On the biaxial strain in the (001) plane required for a given volume per atom of SiO2 (C2/c)

For SiO2 (C2/c), the biaxial strain in the (001) plane is sought at which the volume per atom comes to 11.254 Å³, within 0.020 Å³. Each run is a calculation with non-SCC DFTB in DFTB+. The set of settings at which calculations were possible is limited to 0, +0.75, +1.5 and +2.25 %.

The first calculation, at 0 %, gives 11.015 Å³. The search has so far produced a value that is too low. As stretching a crystal usually gives it more volume, the next run is made at +0.75 %, which returns 11.119 Å³.

On a linear estimate from the last two points, the target should be reached at roughly +1.72 %. At +1.5 %, the nearest setting available, the calculation gives 11.217 Å³. The value approached the target without reaching it, so the setting is taken further, to +2.25 %, where the result is 11.311 Å³. The search ends without a suitable setting. Although 11.254 Å³ lies between the results for +1.5 % and +2.25 %, which are adjacent among the available settings, both fall outside the tolerance. Of these, +1.5 % comes closest, giving 11.217 Å³, and a straight line between the two results would reach the target near +1.80 %.

The following table gathers the runs described in this section, listed in the order in which they were performed.

```
strain (%)  volume per atom (Å³)
0                         11.015
0.75                      11.119
1.5                       11.217
2.25                      11.311
```